HfW2CN2 (P3m1): finding the right pressure for a target mean nearest-neighbour distance

Task: tune the pressure until HfW2CN2 (P3m1) has a mean nearest-neighbour distance of 2.162 Å, within 0.001 Å. All runs are PET-OMat-S in UPET. The available settings are limited to 0, 3, 6, 9 and 12 GPa, and the answer must be sought among these.

At 0 GPa the first run comes out at 2.179 Å.

With the value too high and knowing that pressure usually brings the atoms closer together, we step over to 3 GPa. That run gives 2.173 Å.

Drawing a straight line through the last two points puts the target near 8.5 GPa. So next is 9 GPa: 2.162 Å.

That matches 2.162 Å within the tolerance. Search finished.